We require the share of Ga replaced by Al that brings the formation energy of Ga2O3 (R-3c) to −3.183 eV/atom (tolerance 0.060 eV/atom). Runs were made with VASP at the PBEsol level. Only the settings 0, 25, 50, 75 and 100 % are available for calculation.

A first calculation at 25 % yields −2.251 eV/atom.

This is too high, and a single run does not show which way to go, so a second run was made at 0 %. It gives −1.958 eV/atom.

The last step went the wrong way, so the next run was at 75 %, on the other side. It gives −2.847 eV/atom.

Still short of the target, though moving towards it. At 100 %, further on, the result is −3.149 eV/atom.

This meets the target of −3.183 eV/atom within tolerance. The search is complete after four runs.

The runs described above are listed below in the order in which they were carried out.

```
share replaced (%)  formation energy (eV/atom)
25                                      −2.251
0                                       −1.958
75                                      −2.847
100                                     −3.149
```